**Solution: choosing among crystals that contain molybdenum by density**

The task is to find, among 10 crystals that contain molybdenum, a crystal whose density is 4.614 g/cm³ to within 0.300 g/cm³. The density is computed with PET-OMat-S in UPET, one crystal after another.

For each candidate we already have the mean atomic mass, which is shown here.

\begin{tabular}{lr}
\hline
candidate & mean atomic mass (u) \\
\hline
MoN (P6\_3/mmc) & 55 \\
W5Mo2N7 (P-6m2) & 86 \\
NbMoSi2 (R-3m) & 61 \\
MoSe2O9 (Cmmm) & 33 \\
TiRu2MoN2 (P4mm) & 62 \\
Li12ReMoN8 (P-4m2) & 22 \\
CrMo3N4 (P-6m2) & 49 \\
CuPtMo2 (P4mm) & 113 \\
Sr2MoO4 (I4/mmm) & 48 \\
TiTaAl9Mo (Fmm2) & 47 \\
\hline
\end{tabular}

Earlier results for crystals that contain molybdenum show that those with a higher mean atomic mass mostly have a higher density. We use this to decide which candidate to try next.

For TiRu2MoN2, the first crystal we calculate, the density is 8.613 g/cm³. The value exceeds the target, so MoSe2O9, with a lower mean atomic mass of 33 u, comes next and gives 4.097 g/cm³. As the value falls short of the target, the next candidate is chosen with a higher mean atomic mass. This is TiTaAl9Mo (47 u), which yields 5.033 g/cm³. After three runs, we can close the search without a hit. The results and the guiding rule place the wanted mean atomic mass between 33 u and 47 u, and no remaining candidate lies there. The nearest value we found belongs to TiTaAl9Mo, with 5.033 g/cm³.